### Search among crystals that contain vanadium for a given volume per atom

Target: volume per atom of 22.500 Å³, within 0.300 Å³, among 11 crystals that contain vanadium. Method rev-vdW-DF2, program VASP, one candidate per run. The mean atomic mass, already known, is listed for each candidate:

```
candidate,structure,mean atomic mass (u)
VWTe2Se2,P3m1,108.0
VGe2SbS5,P3m1,53.1
HfVSe4,P-3m1,90.9
VMo3SeS7,P3m1,53.5
V2TeSe2,R3m,77.5
VSeS,R-3m,54.0
VWTeSe3,P3m1,99.9
V4Ge3Sn2C3,P3m1,57.9
ZrHfVS6,P3m1,57.0
VCrN2Cl2,P-6m2,33.6
VPbCO,P3m1,71.5
```

The selection was guided by earlier results for crystals that contain vanadium, according to which those with a higher mean atomic mass mostly have a larger volume per atom.

1. Starting with V4Ge3Sn2C3, a volume per atom of 16.680 Å³ is obtained.
2. Since the result is too low, VWTe2Se2 follows, its mean atomic mass being higher at 108.0 u. It gives 22.795 Å³.

VWTe2Se2 meets the target with 22.795 Å³, after two runs.